Aim: among 13 crystals that contain zinc, find one with a minimum direct gap of 1.245 eV, within 0.100 eV. Candidates are calculated one by one with r2SCAN in VASP 6.6.1. The structures had been relaxed beforehand with PBE.

The candidates, with their known mean atomic mass:

```
candidate         mean atomic mass (u)
Zn4CdSe5 (R3m)                      77
CaZnPt2F12 (P-1)                    45
ZnGeSnO4 (Pmma)                     46
Zn2TeSe (R3m)                       84
Zn5Hg3Te8 (P3m1)                   122
MgZnO2 (Cm)                         30
ZrTiZn2O6 (C2/m)                    37
MgZn3CdO5 (R3m)                     41
MgZnO2 (P4/mmm)                     30
Zn3Te2Se (Imm2)                     88
ZnSnO2 (I4mm)                       54
Mg2ZnHgTe4 (R3m)                   103
Zn2SeS (P3m1)                       60
```

Among crystals that contain zinc, a higher mean atomic mass has mostly gone with a smaller minimum direct gap in earlier results. The search uses this as a guide, within crystals that contain zinc.

1. For Mg2ZnHgTe4, the first candidate, the minimum direct gap is 0.973 eV.
2. Below the target, so the search moves to a lower mean atomic mass. Zn2TeSe, with 84 u, gives 0.952 eV.
3. Against the rule of thumb, Zn2TeSe ends up further from the target. Clearly mean atomic mass is not the only factor. The search goes on. Since the value is too low, Zn4CdSe5 is chosen for its lower mean atomic mass of 77 u. Its result is 1.292 eV.

This is the crystal that was looked for, so the search ends here.